### SrAgOF (P4/nmm): pressure required for a given lattice parameter c

This report covers a search for the pressure that gives SrAgOF (P4/nmm) a lattice parameter c of 8.568 Å within 0.020 Å, based on PBE calculations in VASP. Calculations are restricted to the settings 0, 2, 4 and 8 GPa.

Run 1 at 0 GPa: 8.728 Å. Status: the value is too high. It is known that pressure usually shortens the lattice parameters. Setting 2 GPa lies on the side this indicates, and its result is 8.641 Å. A straight line through the two latest points meets the target near 3.7 GPa, so 4 GPa is chosen. Result: 8.563 Å. The search ends here, since the result is close enough to the target. Total: three runs.

The runs described above are listed below in the order in which they were carried out.

| pressure (GPa) | c (Å) |
|---|---|
| 0 | 8.728 |
| 2 | 8.641 |
| 4 | 8.563 |